The question is which of 10 crystals that contain indium has a minimum direct gap of 1.36 eV, within 0.06 eV. The minimum direct gap is calculated for one candidate at a time with revPBE+D3(BJ) in GPAW. Before these calculations, the structures had been relaxed with a different method, PBE. Each candidate's mean atomic mass is known beforehand and shown below.

| candidate | mean atomic mass (u) |
|---|---|
| GaInAsP (R3m) | 72.61 |
| Al2In2AsP3 (Amm2) | 56.43 |
| Al2GaInS6 (R3) | 43.09 |
| GaInN2 (P3m1) | 53.14 |
| AlInCu2O4 (P-3m1) | 41.61 |
| InP (wurtzite) | 72.90 |
| Al2GaInO6 (R3) | 33.45 |
| AlInCu2S4 (P-3m1) | 49.64 |
| AlInCu2Se4 (P-3m1) | 73.10 |
| Al2GaInN4 (P-42m) | 36.82 |

Earlier results show that, for crystals that contain indium, those with a higher mean atomic mass mostly have a smaller minimum direct gap. The choice of candidates follows this. First up is Al2GaInO6, and its minimum direct gap is 3.19 eV. This is too high. Going to a higher mean atomic mass leads to GaInAsP, at 72.61 u, which gives 0.26 eV. A linear estimate based on the last two results points to a mean atomic mass of around 57.91 u. I took Al2In2AsP3, whose mean atomic mass of 56.43 u is closest, and got 1.32 eV. This crystal matches the target within tolerance, which ends the search.